Using r2SCAN in VASP 6.6.1, runs at several settings of the pressure are made until the mean nearest-neighbour distance of GaSb (I-4m2) lies within 0.001 Å of 2.836 Å. Calculations are available only at 0, 0.5, 1 and 1.5 GPa.

The first run, at 0 GPa, gives 2.843 Å.

So far the value is too high. The next setting, 0.5 GPa, is chosen on the side indicated by the fact that pressure usually brings the atoms closer together, and it gives 2.836 Å.

With this result inside the tolerance, the search is complete after two runs.